Which of 12 crystals of space group Immm has a formation energy of −0.5755 eV/atom, within 0.0900 eV/atom? The formation energy is calculated with PBEsol in the unnamed plane-wave code, one candidate at a time. Values of the mean nearest-neighbour distance are available for all candidates from earlier calculations. They are set out in the following table.

```
candidate  mean nearest-neighbour distance (Å)
KIn2Cl3                                 3.1128
Zr4CrN5                                 2.2063
Al3In2N5                                2.0964
Hf2GeO6                                 2.1115
CoNi2Si6                                2.3020
Sc2Se3                                  2.6660
Ta2CrC3                                 2.1466
ZrHf2Se6                                2.7383
RuP2                                    2.3673
Ti2NbVO8                                1.9557
Hf2GeSnO8                               1.9740
VAu2                                    2.7476
```

The choice is guided by earlier results for crystals of space group Immm, in which the formation energy is mostly higher where the mean nearest-neighbour distance is larger.

The first crystal calculated is Ta2CrC3, with a formation energy of −0.3812 eV/atom. Since the result is too high, a smaller mean nearest-neighbour distance is required. The candidate Al3In2N5 (2.0964 Å) gives −0.5387 eV/atom. This crystal is accordingly taken as the one that was looked for, and no further crystals are examined.